**Finding the pressure that gives Ga2O3 (R-3c) a chosen volume per atom**

We want to know at which pressure the volume per atom of Ga2O3 (R-3c) comes to 9.44 Å³, allowing a deviation of 0.01 Å³. Calculations with PBEsol in Quantum ESPRESSO 7.5 give the answer. The runs can only be made at the following settings: 0, 1.5, 3 and 6 GPa.

A first calculation at 1.5 GPa yields 9.63 Å³.

We know that pressure lowers the volume per atom. With the current value too high, this points to 3 GPa as the next setting, which gives 9.56 Å³.

A straight line through the last two runs reaches the target at about 5.6 GPa. The nearest available setting is 6 GPa, which gives 9.44 Å³.

This is within the tolerance, so the search ends after three runs.

All runs described so far are summarised below, in the order in which they were performed.

| pressure (GPa) | volume per atom (Å³) |
|---|---|
| 1.5 | 9.63 |
| 3 | 9.56 |
| 6 | 9.44 |